The density of CrWMo2N4 (P3m1) is to be brought to 10.759 g/cm³, within 0.010 g/cm³, by choosing the strain along [0001] under uniaxial stress. The calculations use VASP with PBEsol. Calculations can be done at -4.5, -3, -1.5 and 0 % and at no other setting.

The first value, obtained at −3 %, is 10.829 g/cm³.

It is known that stretching a crystal usually lowers its density. With the current value too high, the search continues at −1.5 %, which yields 10.759 g/cm³. This is within the tolerance, and the search ends.